The task for LiBr (wurtzite) is to find the pressure that brings its band gap to 6.05 eV, within 0.02 eV, using r2SCAN calculations in GPAW. Only 0, 1.5, 3 and 4.5 GPa are available as settings for the runs.

The search starts at 0 GPa, which gives 5.59 eV. Since the opening run already used the extreme setting and fell short, the search can only move one way from here. Running 3 GPa next: 5.93 eV. Drawing a straight line through the two latest results puts the target at about 4.1 GPa, so 4.5 GPa is used as the nearest available setting. Result: 6.06 eV. That is within tolerance, so the search stops here.